**A search over the strain along [001] under uniaxial stress for a target transverse strain in CoNiSi4 (P4/mmm)**

The question here is at which strain along [001] under uniaxial stress the transverse strain of CoNiSi4 (P4/mmm) reaches -0.540 %, within 0.060 %. Calculations with PBE in SIESTA answer it. One thing to be aware of is that the setting cannot be varied freely. Runs are possible at -1.5, -0.75, +0.75 and +1.5 % and at no other values.

At -1.5 %, the starting point, the result is 0.556 %. The current result is too high, and a crystal that is stretched in one direction usually shrinks across it. Putting those two together, the next setting to try was +0.75 %. It gave -0.280 %. A straight line through the last two runs reaches the target at about +1.45 %. The nearest setting available is +1.5 %, which gives -0.562 %. That is close enough to -0.540 %, so no further runs were needed.